# InSe (P6_3/mmc): solving for the biaxial strain in the (0001) plane at a wanted mean nearest-neighbour distance

Target: mean nearest-neighbour distance of InSe (P6_3/mmc) equal to 2.662 Å within 0.001 Å, varying biaxial strain in the (0001) plane. Method PBE+D3(BJ), code GPAW 26.7.0. Only -0.8, 0, +0.8 and +1.6 % can be run, and nothing in between.

First run, at 0 %: 2.655 Å.

The value so far is too low. Since stretching a crystal usually moves its atoms apart, the next setting to try is +1.6 %, which gives 2.670 Å.

From a linear estimate the target lies at about +0.75 %, so next is +0.8 %, the closest available. It gives 2.662 Å.

The target was 2.662 Å, and this result is within the tolerance, which ends the search.